At which strain along [0001] under uniaxial stress does the volume per atom of BiSbTe2Se (R3m) reach 30.89 Å³, within 0.04 Å³? Calculations with PBE+D3(BJ) in GPAW 26.7.0 answer this. The possible settings are -2.4, -1.2, 0, +1.2 and +2.4 %. Values between them were not calculated.

The search starts at +1.2 %. This gives 30.70 Å³.
The last result was too low. In general, stretching a crystal usually gives it more volume. This led to +2.4 % as the next setting, with a result of 30.91 Å³.
This is close enough to the target. The search took two runs in all.
Between the runs, an interpolation puts exactly 30.89 Å³ at about +2.29 %.